Search among crystals of space group R3m for a target bulk modulus

Target: bulk modulus of 42.4 GPa, tolerance 3.0 GPa. Candidates: 9 crystals of space group R3m. Method: AM05. Program: SIESTA 5.4.2. Calculations are made one candidate at a time. Values of mean nearest-neighbour distance for all candidates are available from earlier calculations and are given in the table.

```
candidate  mean nearest-neighbour distance (Å)
MgSnN2                                  2.0651
BaTiO3                                  2.0583
GaAlSb2                                 2.6696
GaAlAs2                                 2.4718
MgGeN2                                  1.8921
Mg2Zn3Se5                               2.4990
MgHgS2                                  2.4946
K4HgAsP                                 2.9459
AlInO3                                  1.9491
```

Earlier results for crystals of space group R3m show that those with a larger mean nearest-neighbour distance mostly have a lower bulk modulus. This guides the choice of candidates. The first candidate is AlInO3. Its bulk modulus is 185.1 GPa. To lower the result, K4HgAsP is chosen, whose mean nearest-neighbour distance is larger (2.9459 Å). Its value is 17.6 GPa. The value is too low. GaAlSb2, with its smaller mean nearest-neighbour distance of 2.6696 Å, is calculated next and yields 51.9 GPa. Search terminated without result. From the results so far and the search rule, the sought crystal should have a mean nearest-neighbour distance between 2.6696 Å and 2.9459 Å. None of the untried candidates falls in this interval. Closest value obtained: 51.9 GPa, for GaAlSb2.